**Worked example: which strain along [010] under uniaxial stress yields the wanted transverse strain for GeSnO4 (Cmmm)**

Our target is a transverse strain of −0.10 % for GeSnO4 (Cmmm), with a tolerance of 0.02 %. The quantity to vary is the strain along [010] under uniaxial stress. Calculations are done with rigid-ion Morse in LAMMPS 22 Jul 2025. The allowed settings are -1.5, -0.75, +0.75 and +1.5 %, and no others.

The first run is at −0.75 %. It gives 0.10 %. Physics helps here: a crystal that is stretched in one direction usually shrinks across it. The current value is too high. So we move to +1.5 %. Its result is −0.19 %. A straight line through the last two runs reaches the target at about +0.80 %. The nearest available setting is +0.75 %. It gives −0.10 %. That is close enough to −0.10 %. No further run is needed.